The task is to find the pressure at which the density of GaAlAs2 (R3m) reaches 4.36 g/cm³, within 0.01 g/cm³. This is determined by calculations with PET-OMat-S in UPET 0.3.1. Runs are limited to 0, 0.5, 1 and 1.5 GPa.

The search starts at 1.5 GPa, with a result of 4.42 g/cm³. The last value is too high. Because pressure raises the density, the search moves to 1 GPa. The result there is 4.39 g/cm³. A linear estimate from the last two points puts the target near 0.50 GPa. The run at 0.5 GPa, the closest available setting, gives 4.36 g/cm³. The deviation from the target is within the tolerance, which ends the search.